At which number of layers does the mean nearest-neighbour distance of GeSe (R3m) reach 2.585 Å, within 0.003 Å? We answer this with calculations using rev-vdW-DF2 in VASP 6.6.1. Only a fixed set of settings is available. These are 1, 2, 3 and 5 layers.

The first run is at 2 layers. It gives 2.567 Å. The result is below the target. We do not yet know the direction. A second run at 3 layers gives 2.586 Å. The result agrees with 2.585 Å within the tolerance. The search ends after two runs.